We want the lattice parameter a of TaCo2Ir (P4/mmm) at 3.6730 Å, within 0.0030 Å, and need the pressure that gets us there. Method: PET-MAD-S 1.6, program: UPET. The available settings are limited to 0, 5, 10 and 15 GPa, and the answer must be sought among these.

First run at 0 GPa: 3.7351 Å.

The value so far is too high. Since pressure usually shortens the lattice parameters, the next run uses 10 GPa, which gives 3.6925 Å.

The linear estimate says about 14.6 GPa. We ran the nearest available setting, 15 GPa, and got 3.6738 Å.

Close enough to 3.6730 Å, so we're done.